We ask which of 9 crystals that contain hafnium has a formation energy of -0.964 eV/atom, within 0.100 eV/atom, and calculate the formation energy one candidate at a time with SevenNet-l3i5 in SevenNet 0.13.0.

The table below lists the mean nearest-neighbour distance of every candidate from earlier calculations.

```
candidate	mean nearest-neighbour distance (Å)
ZrHf2SnO8 (Cm)	2.07
Hf2TiNbO8 (Cm)	2.03
Hf2NbMoN4 (I-4m2)	2.21
Hf2NiPtSi2 (P2_1/m)	2.49
HfMoN (P3m1)	2.15
HfTi2GeO8 (I-4m2)	1.84
HfO2 (P4_2/nmc)	2.06
Hf4C3N (R-3m)	2.29
HfCo4Mo (F-43m)	2.52
```

The search draws on earlier results for crystals that contain hafnium, in which the formation energy is mostly higher where the mean nearest-neighbour distance is larger.

For HfCo4Mo, the first candidate, we obtain a formation energy of -0.238 eV/atom. The result exceeds the target. We therefore pick Hf4C3N, whose mean nearest-neighbour distance is smaller at 2.29 Å, and obtain -1.245 eV/atom. The value falls short, so we move to Hf2NiPtSi2, with a larger mean nearest-neighbour distance of 2.49 Å. It returns -1.014 eV/atom. That matches the target of -0.964 eV/atom, and the search stops after three runs.